Selection among crystals that contain strontium by maximum zone-centre phonon frequency without LO shift

Among 15 crystals that contain strontium, one with a maximum zone-centre phonon frequency without LO shift of 285 cm⁻¹ to within 30 cm⁻¹ is sought. Candidates are calculated one after another, using r2SCAN+D3(BJ)-ATM in the unnamed plane-wave code.

Values of mean nearest-neighbour distance for the candidates, as obtained in earlier calculations, are collected below.

```
candidate  structure  mean nearest-neighbour distance (Å)
Sr2HfSnO6      Fm-3m                               2.2037
Sr2NbAlO6      Fm-3m                               2.0821
Sr2HfSiO6      Fm-3m                               2.0141
Sr2HfGeO6      Fm-3m                               2.0855
Sr2TaAlO6      Fm-3m                               2.0829
Sr2TiO4       I4/mmm                               2.1028
Sr2NbGaO6      Fm-3m                               2.1302
Sr2ScNbO6      Fm-3m                               2.1593
BaSrTi2O6        R3m                               2.0572
BaSrTe2         R-3m                               3.3953
SrF2        fluorite                               2.5010
Sr2NbInO6      Fm-3m                               2.1659
SrO        rock salt                               2.5722
SrSi2         P6/mmm                               2.6718
SrHgPI          Pmm2                               2.8207
```

Earlier results for crystals that contain strontium show that those with a larger mean nearest-neighbour distance mostly have a lower maximum zone-centre phonon frequency without LO shift. This guides the choice of candidates.

1. The first calculation, for SrO, gives 220 cm⁻¹.
2. With the value too low, the next choice is SrF2, whose mean nearest-neighbour distance of 2.5010 Å is smaller. The calculation gives 294 cm⁻¹.

With this result the target of 285 cm⁻¹ is met within the tolerance, and the search among the crystals ends here.